The aim is to find which of 12 films with (110) faces has an electron affinity of 1.968 eV, within 0.200 eV. The electron affinity is calculated with r2SCAN in VASP, one candidate at a time. Before these calculations, the structures had been relaxed with LDA. For each candidate, the band gap has already been calculated. These values are given in the table that follows.

| candidate | crystal structure | film | band gap (eV) |
|---|---|---|---|
| CsRb2Cl3(110) | – | 8 Å, Rb at the surface | 5.12 |
| InSb(110) | – | 11 Å, Sb at the surface | 0.80 |
| Ga2S3(110) | Imm2 | 13.7 Å | 2.81 |
| Si2N2O(110) | – | 14 Å, N at the surface | 4.33 |
| TiO2(110) | P4_2/mnm | 6.4 Å | 2.84 |
| HfO2(110) | rutile | 10.1 Å | 3.34 |
| RbBr(110) | CsCl type | 22.4 Å | 4.72 |
| In5Bi2Sb3(110) | – | 11 Å, Bi at the surface | 0.72 |
| ZrHfO4(110) | I4_1/a | 7.1 Å | 4.05 |
| BP(110) | – | 8 Å, P at the surface | 0.74 |
| ScAlN2(110) | P4/mmm | 12.8 Å | 1.59 |
| ZnTe(110) | zinc blende | 10.6 Å | 2.04 |

For films with (110) faces, earlier results show a general trend: where the band gap is larger, the electron affinity is mostly smaller. This trend guides the choice.

1. Starting with BP(110), the search obtains an electron affinity of 5.107 eV.
2. The value exceeds the target. The next choice is ZrHfO4(110), which has a larger band gap of 4.05 eV, and the calculation gives 1.903 eV.

After two runs, ZrHfO4(110) is found to meet the target, with a calculated value of 1.903 eV.